A crystal with a maximum zone-centre phonon frequency without LO shift of 754.7 cm⁻¹, within 20.0 cm⁻¹, is sought among 11 crystals that contain gallium. One candidate at a time is calculated with MACE-MPA-0 in MACE 0.3.16.

The volume per atom of each candidate is known from earlier calculations. The values are listed below.

\begin{tabular}{lrr}
\hline
candidate & structure & volume per atom (Å³) \\
\hline
GaCuSe2 & I-42d & 22.7 \\
Ga2CO & P3m1 & 12.7 \\
Sr3Ga2Se6 & I4/mmm & 27.9 \\
Al2Ga5As5P2 & R3m & 22.8 \\
Zn6Al3GaO12 & Cm & 11.1 \\
GaCuO2 & P-6m2 & 11.6 \\
Ga5SbAs2P2 & R3m & 23.6 \\
Ga3Fe3N4Cl4 & Imm2 & 15.2 \\
Sc2AlGaN4 & I-4 & 12.8 \\
AlGaIn2Se6 & Cm & 25.4 \\
NaEuGa6 & P4/mmm & 20.6 \\
\hline
\end{tabular}

Earlier results for crystals that contain gallium show that those with a larger volume per atom mostly have a lower maximum zone-centre phonon frequency without LO shift. This guides the choice among the candidates.

The search starts with NaEuGa6, which gives 224.0 cm⁻¹. This result is too low, so the next candidate should have a smaller volume per atom. It is Zn6Al3GaO12, with a volume per atom of 11.1 Å³, and gives 741.4 cm⁻¹. This crystal is the one that was sought. Its value matches the target of 754.7 cm⁻¹ within the tolerance.